Using VASP with rSCAN, I looked for the shear strain between [0001] and [1-100] at which the mean nearest-neighbour distance of Ru2N (R-3m) came to 2.088 Å, allowing a deviation of 0.002 Å. The set of settings open to calculation was 0, +1.8, +3.6 and +5.4 %, and nothing else.

The first run, at 0 %, gave 2.120 Å.

The result from the first run, made at an end setting, was too high. Because no setting existed past that end, the search could only continue in one direction, and +3.6 % gave 2.087 Å.

That was within the tolerance of the target, so the search stopped there.

For exactly 2.088 Å, interpolating between the runs gave a setting of about +3.49 %.